The question addressed here is at which pressure the lattice parameter c of NbMoN2 (P-3m1) reaches 5.663 Å, within 0.003 Å, and it is answered by PBEsol calculations in VASP. Calculations are available only at 0, 5, 10 and 15 GPa, so the answer can be given only in terms of these settings.

The first run, at 0 GPa, gives 5.717 Å. It is established that pressure usually shortens the lattice parameters. As the value found up to this point is too high, the search continued at 10 GPa, where the calculation gave 5.680 Å. A straight line through the last two runs reaches the target at about 14.6 GPa. The nearest available setting is 15 GPa, which gives 5.663 Å. This falls within the tolerance around the target of 5.663 Å, so the search closes after three runs.